### The volume per atom of crystals that contain aluminium and the search for a target value

For 8 crystals that contain aluminium, a volume per atom of 12.611 Å³ is sought, within 0.100 Å³. One candidate at a time is calculated, using PBEsol in Quantum ESPRESSO.

The candidates are listed below, with their known mean atomic mass.

| candidate | structure | mean atomic mass (u) |
|---|---|---|
| Ti6AlInC2 | Fm-3m | 45.3 |
| NbAl2Pt | I-4m2 | 85.5 |
| YScAl2N4 | Fmmm | 30.5 |
| Al3NiCuRu | P3m1 | 50.7 |
| Sc2Zn2AlInO8 | Cm | 35.0 |
| Ti3VAl2N2 | P3m1 | 34.6 |
| Al2Ga2PN3 | Cm | 33.3 |
| HfZnAl4N6 | Cm | 36.3 |

For crystals that contain aluminium, earlier results indicate that mean atomic mass and volume per atom mostly rise together. The candidates are chosen with this in mind.

The first candidate is Ti3VAl2N2. Its volume per atom comes out as 12.478 Å³. This is too low. So a crystal with a higher mean atomic mass is taken next: HfZnAl4N6, with 36.3 u. It gives 11.349 Å³. The result for HfZnAl4N6 moved away from the target. This goes against the rule of thumb. So the mean atomic mass is not all that counts. The search is continued. Since the value is too low, a candidate with a higher mean atomic mass is chosen next. This is Al3NiCuRu, whose mean atomic mass is 50.7 u, and its result is 12.614 Å³. This crystal is accordingly the one looked for, and no further crystals are examined.